We search 10 films that contain copper for one with a work function of 4.282 eV, within 0.020 eV. Each candidate is calculated separately with r2SCAN in VASP. We already have the mean nearest-neighbour distance of every candidate from earlier calculations. The table shows them.

<table>
<tr><th>candidate</th><th>crystal structure</th><th>film</th><th>mean nearest-neighbour distance (Å)</th></tr>
<tr><td>CuP2(001)</td><td>P2_1/c</td><td>10.3 Å</td><td>2.2037</td></tr>
<tr><td>Cu2Ag(10-10)</td><td>P-3m1</td><td>9.3 Å</td><td>2.5162</td></tr>
<tr><td>ScCu2IN2(11-20)</td><td>P-6m2</td><td>8.1 Å</td><td>2.1003</td></tr>
<tr><td>NiCuSb2(10-10)</td><td>P-3m1</td><td>14.0 Å</td><td>2.5412</td></tr>
<tr><td>Al5Cu4Au(010)</td><td>Cm</td><td>4.1 Å</td><td>2.5020</td></tr>
<tr><td>Al2Cu(11-20)</td><td>CdI2 type</td><td>7.1 Å</td><td>2.4757</td></tr>
<tr><td>CuAg(11-20)</td><td>R-3m</td><td>4.1 Å</td><td>2.5767</td></tr>
<tr><td>SrCu2Sb2(100)</td><td>P4/nmm</td><td>4.5 Å</td><td>2.6738</td></tr>
<tr><td>Cu5Pt(010)</td><td>Cmmm</td><td>16.1 Å</td><td>2.5433</td></tr>
<tr><td>YCuAs2(100)</td><td>P4/nmm</td><td>3.9 Å</td><td>2.5593</td></tr>
</table>

We use a trend from earlier results for films that contain copper: where the mean nearest-neighbour distance is larger, the work function is mostly smaller.

1. The first candidate is ScCu2IN2(11-20). Its work function comes out as 4.580 eV.
2. Too high. Next is CuP2(001), whose mean nearest-neighbour distance is larger, at 2.2037 Å. The result is 5.351 eV.
3. This breaks the rule of thumb: CuP2(001) lands further from the target. The mean nearest-neighbour distance is only a rough guide. The search goes on. Since the result is too high, the next candidate has a larger mean nearest-neighbour distance: SrCu2Sb2(100), at 2.6738 Å, giving 3.916 eV.
4. The linear estimate is a mean nearest-neighbour distance of about 2.5539 Å. The closest remaining candidate is YCuAs2(100), at 2.5593 Å, which gives 4.337 eV.
5. A straight line through the last two results puts the target at a mean nearest-neighbour distance of about 2.5743 Å. Of the remaining crystals, CuAg(11-20) comes nearest (2.5767 Å). It gives 4.282 eV.

That matches 4.282 eV. The search ends after five runs.